Picking a crystal by formation energy among crystals of 5 elements

In this exercise, the formation energy of 10 crystals of 5 elements is calculated one at a time with r2SCAN in VASP until one comes within 0.100 eV/atom of -0.650 eV/atom.

Known in advance is the mean atomic mass of each candidate, as listed here:

| candidate | structure | mean atomic mass (u) |
|---|---|---|
| HfTiNbWO8 | Pm | 52.59 |
| KNbZnWO6 | F-43m | 47.72 |
| KNbCdWO6 | F-43m | 52.42 |
| Al2In2SbAs2P | P1 | 73.27 |
| KBe2BCl2O3 | R32 | 20.76 |
| CdAgHCO3 | P-6m2 | 40.19 |
| LuScSiGeO7 | P1 | 39.33 |
| Al5Ga2InAs2P6 | P1 | 45.30 |
| Zn2SnPbSb2As2 | P1 | 106.25 |
| ScAlGaInAs4 | Pm | 69.52 |

To pick the next candidate, we use a trend seen in earlier results for crystals of 5 elements: a higher mean atomic mass mostly comes with a higher formation energy.

We start with Al2In2SbAs2P. Its formation energy comes out as -0.422 eV/atom. That is too high, so the next candidate should have a lower mean atomic mass: ScAlGaInAs4, with 69.52 u. It gives -0.594 eV/atom. Here the search ends, since this is the crystal we wanted.